## Which pressure gives CaS (rock salt) the band gap we want?

The task is to find the pressure at which CaS (rock salt) has a band gap of 2.08 eV, within 0.01 eV, using AM05 calculations in Elk. The atoms sit where a prior relaxation with PBEsol placed them. Not every setting is open to calculation. Runs can be carried out at 0, 1, 2 and 3 GPa only.

The search opens at 1 GPa, with a result of 2.16 eV. With the value too high and no direction yet known, the next calculation goes to 0 GPa. It returns 2.20 eV. A linear estimate puts the target at about 3.0 GPa. With 3 GPa as the closest available setting, the calculation returns 2.08 eV. This lands close enough to the target of 2.08 eV, and the search stops there.

Here are all of those runs side by side, in the order in which they were carried out.

```json
[
  {"pressure (GPa)": 1, "band gap (eV)": 2.16},
  {"pressure (GPa)": 0, "band gap (eV)": 2.20},
  {"pressure (GPa)": 3, "band gap (eV)": 2.08}
]
```